Among 11 films with (100) faces that contain phosphorus, which one has a work function of 4.67 eV? The tolerance is 0.02 eV. Candidates are calculated one after another with PBEsol in the unnamed plane-wave code. Earlier calculations provide one mean nearest-neighbour distance per candidate. The table lists these values.

```
candidate        crystal structure                   film  mean nearest-neighbour distance (Å)
Th2Sb3P(100)                     –  9 Å, P at the surface                                 2.91
ZrVP(100)                     Pnma                  9.8 Å                                 2.48
WP2(100)                      C2/m                 11.1 Å                                 2.40
Ga5SbAs2P2(100)               Imm2                  6.0 Å                                 2.42
TaNbP2(100)                   Imm2                  8.3 Å                                 2.46
IrGeP(100)                  Pmn2_1                 10.1 Å                                 2.34
Cu2PS4(100)                  I-42m                 13.3 Å                                 2.10
GaNi7P2(100)                I4/mmm                  3.6 Å                                 2.22
In5Bi2P3(100)                I-4m2                  6.6 Å                                 2.62
GaSbP2(100)                   Ima2                  9.6 Å                                 2.39
Mn2PtRuP2(100)              Pmn2_1                  5.4 Å                                 2.33
```

Earlier results indicate a rule for films with (100) faces that contain phosphorus. Those with a larger mean nearest-neighbour distance mostly show a smaller work function. The search relies on this rule.

1. The calculation for Ga5SbAs2P2(100) comes first. It yields 4.73 eV.
2. The result exceeds the target. So we choose ZrVP(100), whose mean nearest-neighbour distance is larger at 2.48 Å. Its result is 4.65 eV.

This matches the target of 4.67 eV within the tolerance. It is the crystal that was sought.